Which biaxial strain in the (001) plane gives Mg2Co3Ni3C2 (P-4m2) the in-plane stress we want?

Using LDA in VASP 6.6.1, I look for the biaxial strain in the (001) plane at which the in-plane stress of Mg2Co3Ni3C2 (P-4m2) equals −12.9 GPa, within 2.0 GPa. You can choose among -3, -1.5, +1.5 and +3 %, since these are the settings at which runs can be done.

My first run, at +3 %, gives 12.3 GPa.

With the value too high, I look at what we know: more stretching needs more tensile stress. This points me to −1.5 %, and that run gives −7.8 GPa.

I fit a straight line to the last two runs and read off about −2.6 %. The run at −3 %, the nearest available setting, gives −16.7 GPa.

No setting reaches the target within the tolerance. The neighbouring settings −3 % and −1.5 % give results on either side of −12.9 GPa, but neither is close enough. The closest is −3 %, with −16.7 GPa. A straight line between the two results reaches −12.9 GPa at about −2.4 %.

I summarize the runs described so far in this table, keeping the order in which they were done.

| strain (%) | in-plane stress (GPa) |
|---|---|
| 3 | 12.3 |
| −1.5 | −7.8 |
| −3 | −16.7 |